**Pressure as a handle on the density of MnMoN2 (P-6m2)**

The goal is to find the pressure at which the density for MnMoN2 (P-6m2) comes to 8.04 g/cm³, within 0.01 g/cm³. I ran SevenNet-l3i5 calculations in SevenNet at several settings. Runs are limited to 0, 3, 6, 9 and 12 GPa, and no other settings are available.

At 0 GPa, the first calculation comes out at 7.83 g/cm³.

The current value is too low, and pressure raises the density. That makes 3 GPa the sensible next step. It gave 7.90 g/cm³.

A straight-line fit to the last two runs points to about 9.0 GPa. The nearest setting is 9 GPa, with a result of 8.04 g/cm³.

This one is inside the tolerance, which ends the search.

All of the runs mentioned so far are collected here, oldest first:

| pressure (GPa) | density (g/cm³) |
|---|---|
| 0 | 7.83 |
| 3 | 7.90 |
| 9 | 8.04 |